# Among crystals of space group Cc, a crystal with the wanted mean nearest-neighbour distance

We want to find which of 11 crystals of space group Cc has a mean nearest-neighbour distance of 2.361 Å, within 0.030 Å. We calculate the mean nearest-neighbour distance for one candidate at a time with SevenNet-0 in SevenNet.

Each candidate comes with a known mean atomic mass, listed in the table below.

| candidate | mean atomic mass (u) |
|---|---|
| Li2SnTe3 | 86 |
| SiGeSnO6 | 35 |
| Ga2TeSeS | 76 |
| Cu2GeSe3 | 73 |
| GaAl3N4 | 26 |
| GaCdCuS3 | 57 |
| GaIn2P3 | 65 |
| AlGaTeSeS | 67 |
| GaIn2Sb3 | 111 |
| Hf2SiN4 | 63 |
| AlGa2P3 | 43 |

Earlier results for crystals of space group Cc show that those with a higher mean atomic mass mostly have a larger mean nearest-neighbour distance. I use this to guide the choice.

We start with Ga2TeSeS, whose mean nearest-neighbour distance comes out at 2.409 Å.

This is above the target, so we pick a crystal with a lower mean atomic mass next: Cu2GeSe3, with a mean atomic mass of 73 u. It gives 2.411 Å.

Against the rule of thumb, Cu2GeSe3 takes us further from the target. The mean atomic mass alone does not decide the outcome, and we go on. Because the result is too high, we move to a lower mean atomic mass and choose AlGaTeSeS (67 u). Its result is 2.392 Å.

A straight line through the last two results places the target at a mean atomic mass of about 57 u. Of the remaining candidates, GaCdCuS3 comes closest (57 u), and it gives 2.338 Å.

The search stops here, after four runs, because this crystal meets the target closely enough.